A crystal with a minimum direct gap of 5.39 eV, within 0.10 eV, is sought among 10 crystals of space group R-3. One candidate at a time is calculated with PBEsol in Quantum ESPRESSO. Earlier calculations provide the formation energy for every candidate. The following table collects these values.

```
candidate  formation energy (eV/atom)
LiNbF6                         -3.210
NbCuO3                         -1.927
AgAsS2                         -0.126
CsAlC2O6                       -2.016
LiTaO3                         -2.733
KNbO3                          -2.598
MgCdC2O6                       -1.779
Na6InAuS4                      -0.737
Li2TaSbO6                      -2.230
Al3GaS6                        -0.961
```

Earlier results for crystals of space group R-3 show that those with a higher formation energy mostly have a smaller minimum direct gap. This guides the choice among the candidates.

Starting with Li2TaSbO6, the result is 3.43 eV.

The value lies below the target. The next choice is LiTaO3, with a lower formation energy of -2.733 eV/atom. It gives 4.48 eV.

From a straight line through the last two results, the target lies at a formation energy of about -3.169 eV/atom. The next candidate is LiNbF6, with -3.210 eV/atom. Its result is 5.44 eV.

This crystal meets the target within the tolerance. The search is complete.